Our target is a density of 4.79 g/cm³ for NaInO (P4/mmm), within 0.01 g/cm³, and the setting to vary is the biaxial strain in the (001) plane. Each run is a PBE calculation in SIESTA. Any answer has to come from a short list, since runs are available at -1.5, -0.75, 0, +0.75 and +1.5 % and nowhere in between.

The opening run is made at +1.5 % and returns 4.67 g/cm³.

Because stretching a crystal usually lowers its density, a value that is too low points towards 0 %. Running that setting yields 4.79 g/cm³. That lies within the tolerance, and no further runs are needed.